The task: find the thickness of a film with (001) faces at which TiO2 (I4_1/amd) has a band gap of 1.562 eV, within 0.020 eV. We use PBE in VASP for each run. Only a fixed set of settings can be run: 4.9, 7.3, 9.7 and 12.1 Å.

Our first setting is 12.1 Å. It gives 1.403 eV. The first run sat at one end of the settings, and the value was too low. There is nowhere to go but the other way. So the next run uses 9.7 Å, which gives 1.457 eV.

The last step helped but did not reach the target. We go further, to 7.3 Å. It gives 1.553 eV. That falls within the tolerance. We are done after three runs.

The following table sums up the runs. Rows follow the order in which they were made.

```
thickness (Å)	band gap (eV)
12.1	1.403
9.7	1.457
7.3	1.553
```